I went looking among 10 crystals that contain silver for one with a maximum zone-centre phonon frequency without LO shift of 132 cm⁻¹ (tolerance 5 cm⁻¹), running UPET with PET-OMat-S on one candidate after another.

The table below lists the mean nearest-neighbour distance of each candidate, which I took from earlier calculations.

\begin{tabular}{lrr}
\hline
candidate & structure & mean nearest-neighbour distance (Å) \\
\hline
NiCuAg4Sn2 & P-4m2 & 2.78 \\
CuAgSn & half-Heusler & 2.68 \\
ScAlCdAg & F-43m & 2.92 \\
Al2Cu2Ag & R-3m & 2.61 \\
CuAg3 & I4/mmm & 2.85 \\
Gd2AgGe2 & P4/mbm & 2.78 \\
Cs2Ag2IBr5 & Fmm2 & 2.88 \\
Ag5AuSn2 & Pmm2 & 2.96 \\
Ti2AlCo4Ag & Cmmm & 2.51 \\
Al2NiAg & Heusler & 2.64 \\
\hline
\end{tabular}

I chose with one rule in mind: for crystals that contain silver, earlier results show the mean nearest-neighbour distance and the maximum zone-centre phonon frequency without LO shift mostly move in opposite directions, so a larger mean nearest-neighbour distance points to a lower maximum zone-centre phonon frequency without LO shift.

1. For CuAg3, my first calculation, I got 172 cm⁻¹.
2. That was too high. I tried ScAlCdAg next, with a mean nearest-neighbour distance of 2.92 Å, which is larger, and found 242 cm⁻¹.
3. ScAlCdAg went the wrong way, contrary to what I expected from its mean nearest-neighbour distance. So mean nearest-neighbour distance is only part of the picture, and I continued. Since the result is above the target, we pick a crystal with a larger mean nearest-neighbour distance, namely Ag5AuSn2 (2.96 Å). It gives 133 cm⁻¹.

So this is the crystal I was looking for, and I stopped after three runs.